Our question: at what pressure does the band gap of LiNbO3 (R-3c) reach 2.72 eV, within 0.01 eV? We answer it with PBEsol calculations in VASP. Runs are possible at 0, 4, 8, 12 and 16 GPa, and at no other setting.

Our starting point is 0 GPa. There the value is 2.54 eV. We started at the extreme setting. The value was too low. So we can only move in one direction, and 8 GPa comes next. It gives 2.66 eV. Fit a straight line to the last two points. The target falls at roughly 12.0 GPa. So we run at 12 GPa, the nearest setting. We get 2.69 eV. From a straight line through the last two results, we expect the target near 16.0 GPa. The nearest setting on offer is 16 GPa. There we get 2.72 eV. The result lies within the tolerance. The search is over after four runs.